The aim is a minimum direct gap of 1.290 eV (within 0.030 eV) among 13 crystals that contain phosphorus. WC calculations in Quantum ESPRESSO 7.5 treat one candidate at a time. The structures used here come from relaxations with r2SCAN. For every candidate, mean atomic mass is known in advance:

| candidate | mean atomic mass (u) |
|---|---|
| Ga3As2P (I-4m2) | 65.0 |
| Al3SbAsP (P3m1) | 51.4 |
| OsP2 (Pnnm) | 84.1 |
| Al2CuPSe2 (I-4m2) | 51.1 |
| BiPO4 (Cmcm) | 50.7 |
| Al3GaAs3P (R3m) | 50.8 |
| B3SbAsP (P3m1) | 43.3 |
| Y2CuPSe2 (I-4m2) | 71.7 |
| GaIn5P6 (P-4m2) | 69.1 |
| Al4As3P (Amm2) | 45.5 |
| GaIn4P5 (I-4) | 68.4 |
| SrCd2P2 (P-3m1) | 74.9 |
| Sc3Al3Ga2P8 (Cmm2) | 37.7 |

For crystals that contain phosphorus, earlier results show that a higher mean atomic mass mostly goes with a smaller minimum direct gap. This trend guides the choice of the next candidate.

1. The first candidate, SrCd2P2, gives a minimum direct gap of 0.601 eV.
2. Next is Ga3As2P, whose mean atomic mass of 65.0 u is lower. Its result is 0.743 eV.
3. Since the value is too low, Al3SbAsP is tried next, having a lower mean atomic mass of 51.4 u. It yields 0.648 eV.
4. For Al3SbAsP, the value departs from the target despite the guidance from mean atomic mass. Other factors evidently matter, and the search goes on. A lower mean atomic mass is needed, and B3SbAsP (43.3 u) is calculated next, returning 1.452 eV.
5. From a straight line through the two latest points, the target lies near a mean atomic mass of 44.9 u. We calculate Al4As3P, at 45.5 u, and obtain 1.287 eV.

This crystal is the one sought, and the search ends after five runs.